**The band gap as a selection criterion for crystals of 5 elements**

Target: a band gap of 1.84 eV, within 0.20 eV, among 12 crystals of 5 elements. Method: MS2 in GPAW, one candidate per run.

Before the search starts, the mean nearest-neighbour distance of the candidates is already available from earlier calculations. The values are collected here.

\begin{tabular}{lr}
\hline
candidate & mean nearest-neighbour distance (Å) \\
\hline
NaSrCO3F (P-6m2) & 1.81 \\
AlGaInSb2As (Cm) & 2.57 \\
Al2GaInAs3P (Pm) & 2.44 \\
NaTiAgWO6 (R3) & 1.96 \\
Mg2Ge2SbAs2P (C2) & 2.45 \\
RbSrCO3F (P-6m2) & 1.85 \\
AlGaIn2As2P2 (Fmm2) & 2.45 \\
AlGaInAsP2 (Pmm2) & 2.42 \\
Al2Ga3InP3N3 (P31m) & 2.10 \\
KSrCO3F (P-6m2) & 1.83 \\
Sn2Pb2TeSe2S (P4/mmm) & 2.97 \\
LaCeTa2SeS (P4mm) & 2.80 \\
\hline
\end{tabular}

For crystals of 5 elements, earlier results suggest that the mean nearest-neighbour distance and the band gap mostly move in opposite directions. Candidates with a larger mean nearest-neighbour distance are therefore expected to have a smaller band gap.

The first candidate is NaSrCO3F, with a band gap of 3.88 eV. The result lies above the target, which points to a larger mean nearest-neighbour distance. The next candidate is AlGaInAsP2, with 2.42 Å, and it gives 1.68 eV. With this the search is complete. This crystal meets the target of 1.84 eV within the tolerance.